In this section I look for the biaxial strain in the (100) plane that brings the volume per atom of AgSbCl4 (C2/m) to 27.42 Å³, within 0.05 Å³, with calculations done in VASP at the PBE+D3(BJ) level. Only the settings 0, +1, +2 and +3 % were available for the runs.

I started with a run at 0 %, which gives 26.81 Å³. It is known that stretching a crystal usually gives it more volume. As the current value was too low, this pointed towards +1 %, and that run returned 27.08 Å³. The last two runs give a straight line that meets the target at roughly +2.3 %, and the run at the closest available setting, +2 %, gives 27.32 Å³. The last step went in the right direction but not far enough, so the next run was made further on at +3 %, which gives 27.56 Å³. Neither +2 % nor +3 % meets the tolerance, although the target of 27.42 Å³ lies between their results and the two settings are neighbours. The closest result is 27.32 Å³, from +2 %. Drawing a straight line between both results gives about +2.4 % for the target.

Every run described in this section appears in the table below, ordered from first to last.

<table>
<tr><th>strain (%)</th><th>volume per atom (Å³)</th></tr>
<tr><td>0</td><td>26.81</td></tr>
<tr><td>1</td><td>27.08</td></tr>
<tr><td>2</td><td>27.32</td></tr>
<tr><td>3</td><td>27.56</td></tr>
</table>